## Searching crystals that contain tellurium for a given density of states near the Fermi level

This part of the data set asks which of 12 crystals that contain tellurium has a density of states near the Fermi level of 0.97 states/eV per atom, within 0.03 states/eV per atom. The density of states near the Fermi level is calculated for one candidate at a time with vdW-DF-C09 in SIESTA. The table below lists the volume per atom of each candidate, taken from earlier calculations.

```
candidate   structure  volume per atom (Å³)
Ti2FeTe3Se         Cm                21.851
Pt2RuTe6         C2/m                24.848
Zr2TeS3          P3m1                23.872
GaSbTe2Se         R3m                27.554
Ge2TeS3          P3m1                21.518
Nb2TeS3          P3m1                20.445
HfTeS            P3m1                25.401
Cd3Te2Se        P-3m1                25.784
GaGe2SbTe5       P3m1                28.373
GaSbTeSe2        C2/m                26.224
HfWTe2Se2       P-6m2                23.469
ScGeSbTe4         R3m                29.866
```

Within crystals that contain tellurium, previous results show an opposite trend between the two properties: as the volume per atom increases, the density of states near the Fermi level mostly decreases. The next candidate is chosen with this in mind. First, HfWTe2Se2 is calculated. Its density of states near the Fermi level is 0.67 states/eV per atom. That is below the target. The next candidate therefore has a smaller volume per atom: Nb2TeS3, at 20.445 Å³, which gives 0.97 states/eV per atom. With this result the search is complete. It took two runs in total.